Finding the strain along [001] under uniaxial stress that gives SrAgSF (P4/nmm) a target mean nearest-neighbour distance

Here we search for the strain along [001] under uniaxial stress that brings the mean nearest-neighbour distance of SrAgSF (P4/nmm) to 2.5252 Å within 0.0005 Å, using PBEsol+D3(BJ) in SIESTA. Our choice is restricted to -3.6, -2.4, -1.2 and 0 %, because these are the only settings at which a run can be done.

The first run, at −2.4 %, gives 2.5292 Å.

So far the result is too high. We know that stretching a crystal usually moves its atoms apart, and this tells us which side to move to. The next setting is −3.6 %, and it gives 2.5255 Å.

The target is met at −3.6 %, where the result is 2.5255 Å. In all we needed two runs.